We look for a crystal with a static permittivity of 24.03, within 0.60, among 10 crystals that contain platinum, calculating one candidate after another with r2SCAN in the unnamed plane-wave code. Earlier calculations already give the band gap of each candidate, as the table below shows.

```
candidate     structure  band gap (eV)
HfPtSn     half-Heusler            1.1
Cs2PtClF5          I4mm            2.9
Cs2PtBr6          Fm-3m            1.6
Cs2PtCl6          Fm-3m            2.3
ZrPtSn     half-Heusler            1.1
TiPtSn     half-Heusler            1.0
Cs2PtF6           Fm-3m            3.3
Na2PtO2            Immm            2.0
SrPtTeO6           P312            2.7
HfPtSi     half-Heusler            1.5
```

The choice is guided by what earlier results show for crystals that contain platinum: those with a larger band gap mostly have a lower static permittivity.

1. First up is HfPtSn: its static permittivity comes out at 18.75.
2. To bring the value up, the next choice has a smaller band gap: TiPtSn, at 1.0 eV, giving 23.97.

This crystal is the one the search set out to find.